**The formation energy as a search criterion across crystals that contain iridium**

Target: a formation energy of -0.3529 eV/atom, within 0.0300 eV/atom. Candidates: 9 crystals that contain iridium. Method: PBEsol in GPAW, one candidate per run. Earlier calculations provide the following values of mean nearest-neighbour distance.

| candidate | structure | mean nearest-neighbour distance (Å) |
|---|---|---|
| Cu5Ir3 | Cmm2 | 2.5521 |
| Al5Ni2Cu2Ir | Cm | 2.4470 |
| Al6CoCu4Ir | P2/m | 2.4797 |
| Cu2Ir2W3Mo | Pm | 2.6550 |
| Al3CuIr | P3m1 | 2.4800 |
| CuIr | P4/mmm | 2.6279 |
| TaIr2MoSi2 | Pmc2_1 | 2.4385 |
| Al6RhIr5 | P4/mmm | 2.5857 |
| ZnIr | CsCl type | 2.5911 |

For crystals that contain iridium, mean nearest-neighbour distance and formation energy mostly rise together in earlier results. A larger mean nearest-neighbour distance therefore suggests a higher formation energy.

The first candidate is Cu5Ir3. Its formation energy comes out at 0.1087 eV/atom. Since the value is too high, we try Al5Ni2Cu2Ir. Its mean nearest-neighbour distance of 2.4470 Å is smaller. The result is -0.4872 eV/atom. A straight line gives about 2.4707 Å for the mean nearest-neighbour distance. Among the remaining crystals, Al6CoCu4Ir (2.4797 Å) is nearest. The result is -0.2698 eV/atom. We report a negative result. Based on the data and the selection rule, the sought crystal should have a mean nearest-neighbour distance from 2.4470 Å to 2.4797 Å. The remaining candidates all lie outside this interval. Al6CoCu4Ir came closest, with -0.2698 eV/atom.